This search looks for the strain along [0001] under uniaxial stress at which the volume per atom of SiC (P6_3mc) comes to 10.44 Å³, to within 0.03 Å³. PET-OMat-S calculations, run in UPET 0.3.1. The available settings are -1.5, 0, +1.5 and +3 %, and no others can be run.

At +3 % the result is 10.75 Å³. Current result: too high. Because stretching a crystal usually gives it more volume, +1.5 % is the setting to try next. The run gives 10.62 Å³. Straight-line estimate: -0.6 %. Next run at 0 %, the nearest available, returns 10.49 Å³. Moving further in the same direction, to -1.5 %: 10.36 Å³. The search ends without a match. The target of 10.44 Å³ falls between the results for -1.5 % and 0 %, two neighbouring settings, and both miss the tolerance. 0 % comes closest, with 10.49 Å³. Linear interpolation puts the target near -0.6 %.